Strain along [0001] under uniaxial stress required for a target band gap in AlGa5N6 (R3)

The question considered is which strain along [0001] under uniaxial stress brings the band gap of AlGa5N6 (R3) to 2.168 eV, with a tolerance of 0.006 eV. It is answered by PBEsol calculations in VASP 6.6.1. Calculations are available only at the following settings: -1, -0.5, 0, +0.5 and +1 %.

At 0 %, the initial calculation yields 2.258 eV. This is above the target. Since one run does not show which direction to take, a second run is made at -0.5 %, giving 2.291 eV. On a straight line through the last two results, the target lies at approximately +1.36 %. At +1 %, the closest available setting, the value is 2.168 eV. As the result falls within the tolerance, the search is complete.